Searching crystals of two elements for a wanted effective electron mass

Which of 13 crystals of two elements has an effective electron mass of 0.08 mₑ, within 0.02 mₑ? We calculate the effective electron mass for one candidate at a time. Each run uses PBEsol in the unnamed code. For each candidate, the band gap is already known from previous calculations. The table collects them.

| candidate | structure | band gap (eV) |
|---|---|---|
| KH | rock salt | 3.25 |
| RuP2 | Pnnm | 0.46 |
| Nb2S5 | Pbam | 0.38 |
| Lu2O3 | P-3m1 | 3.82 |
| GeF2 | Pnma | 3.73 |
| GeO2 | Pbcn | 1.90 |
| BaI2 | Pnma | 3.15 |
| Mg3P2 | Pn-3m | 0.99 |
| Sn3N4 | I-43d | 0.30 |
| Si3N4 | P31c | 4.55 |
| AlSb | zinc blende | 1.14 |
| BN | wurtzite | 4.96 |
| SiO2 | P2_1/c | 5.64 |

We know something about crystals of two elements from earlier results. Their band gap and effective electron mass mostly rise together. So a candidate with a larger band gap likely has a larger effective electron mass. The first calculation is for Lu2O3. It gives 0.39 mₑ. The last result is too high. We therefore try AlSb, whose band gap of 1.14 eV is smaller. This gives 0.32 mₑ. We are above the target. Next is Sn3N4, with a smaller band gap of 0.30 eV. Its result is 0.08 mₑ. The tolerance is met. We have found the crystal we were looking for.